### Finding the biaxial strain in the (110) plane that gives SrTiO3 (I4/mcm) the wanted mean nearest-neighbour distance

At which biaxial strain in the (110) plane does the mean nearest-neighbour distance of SrTiO3 (I4/mcm) reach 2.099 Å, within 0.001 Å? We answer this with SevenNet-l3i5+D3(BJ) calculations in SevenNet. We pick the answer from -0.75, 0, +0.75 and +1.5 %, because those are the only settings we can run.

The first run, at +0.75 %, gives 2.102 Å. With the value too high, we turn to 0 %, because stretching a crystal usually moves its atoms apart. This run gives 2.099 Å. That is within the tolerance, so no further runs are needed.